We determine the pressure at which the minimum direct gap of LiF (rock salt) reaches 9.5 eV to within 0.1 eV, using LDA calculations performed with SIESTA 5.4.2. In the present work, only the settings 0, 5, 10 and 20 GPa were accessible to calculation.

An initial calculation at 20 GPa yields 11.4 eV. A result that is too high at the outermost setting leaves only one direction open. The subsequent run therefore used 5 GPa, for which the value was 10.1 eV.

From a linear estimate through the last two points, the target is expected near −1.9 GPa. We therefore run at 0 GPa, the closest available setting, and obtain 9.5 eV. This value lies within the tolerance, and the search therefore ends after three runs.